**Target minimum optical phonon frequency of LiZrPt2 (Heusler): scan over pressure**

We searched for the pressure that brought the minimum optical phonon frequency of LiZrPt2 (Heusler) to 104.3 cm⁻¹, within 0.5 cm⁻¹, using PBEsol calculations in VASP. Runs could be carried out only at 0, 2, 4 and 6 GPa.

A first run was made at 4 GPa. It gave 101.3 cm⁻¹. Because the value was too low and one run could not tell the direction, the next run was placed at 0 GPa. It gave 94.4 cm⁻¹. Drawing a straight line through the last two results gave about 5.7 GPa for the target. The run at 6 GPa, the nearest possible setting, gave 104.5 cm⁻¹. With this result inside the tolerance, the search was complete after three runs.